Which of 15 crystals of space group Pmm2 that contain antimony has a density of 5.3 g/cm³, within 0.1 g/cm³? We calculated the density with PBE in VASP, one candidate at a time. For each candidate, the table gives the known mean atomic mass.

| candidate | mean atomic mass (u) |
|---|---|
| Al2In2SbAsP2 | 68 |
| Al3BSb2As2 | 61 |
| AlGaSbAs | 73 |
| InSbAsP | 86 |
| Ga3InSb4 | 101 |
| Ga2SbAs | 84 |
| AlGaIn2Sb3As | 96 |
| AlSb3As4 | 86 |
| Al2In2SbAs2P | 73 |
| Al5GaSb2As4 | 62 |
| AlSb3P4 | 65 |
| AlBSbAs | 59 |
| Ga2Tl2SbAsP2 | 101 |
| Pd12Sn3Sb | 110 |
| Al2GaInSb4 | 91 |

Earlier results for crystals of space group Pmm2 that contain antimony show that those with a higher mean atomic mass mostly have a higher density. We used this to guide the choice. For Pd12Sn3Sb, the first candidate, the density is 11.1 g/cm³. To lower the result, we chose AlBSbAs, whose mean atomic mass is lower (59 u). This gives 4.6 g/cm³. A straight line through the last two results puts the target at a mean atomic mass of about 64 u. Of the remaining candidates, AlSb3P4 comes nearest (65 u). It gives 4.7 g/cm³. The result falls short of the target. AlGaSbAs, with its higher mean atomic mass of 73 u, gives 4.5 g/cm³. AlGaSbAs does not follow the rule of thumb, since its result lies further from the target. The mean atomic mass is not the only factor. To raise the result, we chose InSbAsP, whose mean atomic mass is higher (86 u). This gives 5.8 g/cm³. A straight line through the last two results points to a mean atomic mass near 81 u. The nearest candidate left is Ga2SbAs (84 u), and it gives 5.2 g/cm³. Its value matches 5.3 g/cm³ within the tolerance, so this crystal is the one we looked for.